**Worked example: choosing from crystals that contain aluminium by formation energy**

Which of 10 crystals that contain aluminium has a formation energy of −0.6795 eV/atom, to within 0.0400 eV/atom? The formation energy is calculated with PET-OMAD-S in UPET, one candidate at a time.

Earlier calculations have provided the mean nearest-neighbour distance for every candidate. These are collected in the following table.

| candidate | structure | mean nearest-neighbour distance (Å) |
|---|---|---|
| AlGaIn2S6 | P1 | 2.280 |
| CaAl2Te4 | P-42m | 2.694 |
| Y2AlGa2N5 | Cm | 2.013 |
| Sc2AlInN4 | P3m1 | 2.021 |
| CaAl2Si2 | P-3m1 | 2.600 |
| Al3In3As5P | Cm | 2.477 |
| Al2Ga2SbAs3 | Pmm2 | 2.483 |
| Ti4AlCu3 | I4/mmm | 2.713 |
| ScAl3N4 | Cc | 1.911 |
| TiTaNbAl9 | Cm | 2.695 |

Among crystals that contain aluminium, a larger mean nearest-neighbour distance has mostly gone with a higher formation energy in earlier results, and this guides which candidate to try.

We begin with CaAl2Te4, and its formation energy is found to be −0.6216 eV/atom. To bring the value down, we move to CaAl2Si2, whose mean nearest-neighbour distance of 2.600 Å is smaller. Its result is −0.3028 eV/atom. The result for CaAl2Si2 moved away from the target, against the rule of thumb, so the mean nearest-neighbour distance is not all that counts. The search goes on. To bring the value down, we move to AlGaIn2S6, whose mean nearest-neighbour distance of 2.280 Å is smaller. Its result is −0.6992 eV/atom. The answer is AlGaIn2S6, which gives −0.6992 eV/atom. This took three runs.